Using PBE+D3(BJ) in the unnamed plane-wave code, the minimum direct gap is calculated for one candidate after another, in order to find which of 12 crystals of space group P4/nmm reaches 3.3 eV within 0.1 eV.

The mean atomic mass is known for every candidate and is given in the following table.

```
candidate  mean atomic mass (u)
CaBiS2F                      66
CaHBr                        40
NaHO                         13
CdSnO2                       66
BaO                          77
LaBiTe2O                    124
ZnCdSn2O4                    60
SrO                          52
LiHO                          8
LaBiS2O                      86
LaBiSe2O                    104
SrIF                         78
```

Among crystals of space group P4/nmm, the minimum direct gap has in earlier results mostly fallen as the mean atomic mass rises, and the search is guided accordingly.

The first crystal calculated is CdSnO2, with a result of 1.3 eV.

Since the value is too low, a candidate with a lower mean atomic mass is chosen, namely NaHO (13 u). The calculation gives 3.5 eV.

As the value exceeds the target, the next candidate should have a higher mean atomic mass. This is CaHBr, at 40 u, which gives 3.9 eV.

The result for CaHBr moved away from the target, contrary to the rule of thumb. The mean atomic mass is therefore not all that determines the result. The search continues. Since the value is too high, a candidate with a higher mean atomic mass is chosen, namely SrO (52 u). The calculation gives 3.3 eV.

This crystal is therefore the one sought, and the search ends.